The question is at which share of As replaced by N the maximum zone-centre vibration frequency of InAs (zinc blende) comes to 457.9 cm⁻¹, within 20.0 cm⁻¹. It was answered by calculations with SevenNet-l3i5 using SevenNet. Only the values 0, 25, 50, 75 and 100 % can be sampled in the calculations.

A first run was made at 25 % and gave 365.9 cm⁻¹. As the value was too low and the direction of change was not yet known, a second run was made at 75 %. It gave 453.1 cm⁻¹. With this, the target was reached to within the tolerance after two runs in total.